The question is which thickness of a film with (11-20) faces gives MgBeO2 (P3m1) an electron affinity of 1.94 eV, within 0.01 eV. It is answered by calculations with HSE06@PBE, carried out in GPAW 26.7.0. The geometries were taken from an earlier relaxation with PBE. Calculations are available only at the following settings: 4.5, 6.1, 7.6 and 9.1 Å.

A first calculation at 9.1 Å gives 1.64 eV. The first run was made at a setting at one end of the range, and its value was too low, so only settings on one side remain. The next run therefore uses 7.6 Å, which gives 1.69 eV.

The step was in the right direction but fell short. A run further on, at 6.1 Å, yields 1.86 eV. Continuing in the same direction, the next run is made at 4.5 Å, and gives 1.93 eV. This is within the tolerance, and the search ends after four runs.